At which biaxial strain in the (010) plane does the volume per atom of TaNbO5 (Pmc2_1) reach 18.411 Å³, within 0.040 Å³? Calculations with PET-MAD-S 1.6 in UPET 0.3.1 are used to find out. For this, the options are -1.2, 0, +1.2 and +2.4 %, with nothing outside that list.

First up is 0 %, giving 17.901 Å³. The value so far is too low. Since stretching a crystal usually gives it more volume, the next run uses +1.2 %, which gives 18.191 Å³. Using a straight line through the two latest runs, the estimate is about +2.1 %. The nearest setting available is +2.4 %. Result: 18.384 Å³. This result is within tolerance, and the search is done.